For ScNbC2 (R-3m), we look for the biaxial strain in the (0001) plane at which the Fermi velocity equals 5.42 ×10⁵ m/s to within 0.01 ×10⁵ m/s. Each run uses PBEsol in VASP 6.6.1. We can run the calculation at -1, -0.5, 0, +0.5 and +1 %, but not at any other setting.

A first run at +0.5 % yields 5.28 ×10⁵ m/s.

The first value is too low, and one point gives no direction. The run at -0.5 % returns 5.40 ×10⁵ m/s.

Going further in the same direction, the run at -1 % gives 5.45 ×10⁵ m/s.

No setting meets the tolerance. The target of 5.42 ×10⁵ m/s lies between the results for -1 % and -0.5 %, which are neighbouring settings, but neither is close enough. The nearer one is -0.5 %, with 5.40 ×10⁵ m/s. A straight line between the two results reaches the target at about -0.70 %.